This section searches 12 crystals that contain cadmium for one with a band gap of 2.27 eV, to within 0.09 eV. Candidates are calculated one at a time with PBEsol in GPAW 26.7.0. Earlier calculations provide the formation energy of each candidate, and the table below summarises them.

| candidate | formation energy (eV/atom) |
|---|---|
| Cd5Te4Se (R3m) | -0.407 |
| Cd10Te8SeS (Pm) | -0.403 |
| MgCdAs2O7 (C2) | -1.536 |
| ZnCd2O3 (C2/m) | -0.903 |
| Zn2CdSe3 (I-4m2) | -0.623 |
| CaCd (CsCl type) | -0.350 |
| Cd4TeSe3 (Pm-3m) | -0.388 |
| Mg3CdO4 (Amm2) | -2.194 |
| ZnCdCl4 (I-4) | -1.129 |
| Cd2SiO4 (Pbam) | -1.715 |
| CdSe (zinc blende) | -0.565 |
| LiLaCdP2 (Pmmm) | -0.801 |

For crystals that contain cadmium, it is known from earlier results that the formation energy and the band gap mostly move in opposite directions: those with a higher formation energy tend to have a smaller band gap. This served as a guide in choosing.

The search begins with CdSe, for which the calculation gives 0.48 eV.

Since the result lies below the target, the next candidate should have a lower formation energy. This is MgCdAs2O7, with -1.536 eV/atom, and its calculation gives 2.26 eV.

This value meets the target within the tolerance, so this crystal is the one being looked for.